Which biaxial strain in the (110) plane puts the band gap of SiC (zinc blende) at 2.15 eV, within 0.01 eV? Calculations with HSE06 in the unnamed code settle it. Relaxation was done separately, with r2SCAN. Runs are only available at 0, +0.5, +1 and +1.5 %.

The first run, at 0 %, gives 2.23 eV. The value from the first run, at the edge of the available settings, is too high. That leaves one direction only, and +1 % gives 2.15 eV. That is close enough, so the search stops after two runs.